Which of the films that contain tungsten has the wanted work function

Here the question is which of 14 films that contain tungsten gives a work function of 4.765 eV. A deviation of 0.030 eV is allowed. The work function is calculated candidate by candidate, using PBE in GPAW 26.7.0. Each candidate's mean nearest-neighbour distance comes from an earlier calculation. The table gathers these values.

| candidate | crystal structure | film | mean nearest-neighbour distance (Å) |
|---|---|---|---|
| VWSi2Ge2(010) | Cmmm | 8.0 Å | 2.55 |
| NbWMoC3(010) | Amm2 | 4.4 Å | 2.09 |
| W2B(101) | I4/mcm | 5.4 Å | 2.30 |
| Hf3WO8(010) | Cmmm | 10.4 Å | 2.01 |
| WMo2Si6(001) | C222 | 19.9 Å | 2.54 |
| RuW2Mo2(100) | – | 13 Å, Ru at the surface | 2.61 |
| IrW(001) | Pmma | 4.9 Å | 2.67 |
| WGe2(001) | I4/mmm | 8.3 Å | 2.69 |
| W4BO(100) | I-4m2 | 4.4 Å | 2.11 |
| TaW(010) | Cmmm | 18.5 Å | 2.77 |
| NbWO4(100) | I-4m2 | 6.0 Å | 1.96 |
| TaWMo(11-20) | P3m1 | 11.3 Å | 2.71 |
| CoWP(010) | Pnma | 7.5 Å | 2.30 |
| TiGa6W(010) | C2/m | 5.7 Å | 2.67 |

For films that contain tungsten, earlier results link two properties. When the mean nearest-neighbour distance is larger, the work function is mostly larger. The search follows this trend. The first candidate is NbWMoC3(010). Its work function comes out at 4.146 eV. That is too low. So the next crystal should have a larger mean nearest-neighbour distance. The choice is WMo2Si6(001), with a mean nearest-neighbour distance of 2.54 Å. It gives 4.185 eV. This lies below the target. A larger mean nearest-neighbour distance should help. TaW(010) is taken next, with a mean nearest-neighbour distance of 2.77 Å. The result is 4.753 eV. The search ends here. This crystal is the one sought.